Exercise: search 10 lead-doped crystals that contain antimony for a substitution energy of 1.38 eV. The tolerance is 0.05 eV. We calculate one candidate at a time with PET-OMAD-S in UPET 0.3.1. Earlier calculations provide one number per candidate, the change in volume per atom. The table shows them.

\begin{tabular}{lrrr}
\hline
candidate & crystal structure & defect & change in volume (\%) \\
\hline
AuSb2 & Pa-3 & Pb-doped, cell of 24 atoms & 0.429 \\
PdSbS & P2\_13 & Pb-doped, cell of 24 atoms & 0.303 \\
Ga2InBi2Sb & P3m1 & Pb-doped, cell of 24 atoms & 2.678 \\
NiSb2 & Pnnm & Pb-doped, cell of 24 atoms & 0.688 \\
Sc6FeSb2 & P-62m & Pb-doped, cell of 27 atoms & 0.589 \\
SrCaCu2Sb2 & P-3m1 & Pb-doped, cell of 24 atoms & 4.895 \\
La5Sb3 & P6\_3/mcm & Pb-doped, cell of 32 atoms & 0.379 \\
La2Sb & I4/mmm & Pb-doped, cell of 30 atoms & 0.445 \\
Al2Ga3SbAs4 & R3m & Pb-doped, cell of 30 atoms & 2.447 \\
In3Sb2P & P3m1 & Pb-doped, cell of 24 atoms & 1.114 \\
\hline
\end{tabular}

For lead-doped crystals that contain antimony, earlier results link the change in volume per atom to the substitution energy. A larger change in volume per atom mostly comes with a higher substitution energy. The search follows this trend.

A first calculation for Pb-doped In3Sb2P yields a substitution energy of 0.72 eV. Too low. Next comes Pb-doped Ga2InBi2Sb, with a larger change in volume per atom of 2.678 %. It yields 0.35 eV. With Pb-doped Ga2InBi2Sb, the search took a step backwards. The change in volume per atom is evidently not the only influence. We keep searching. We are below the target. We therefore move to a larger change in volume per atom. The candidate Pb-doped SrCaCu2Sb2 has 4.895 % and gives 1.39 eV. This lies within the tolerance. The search therefore stops at this crystal.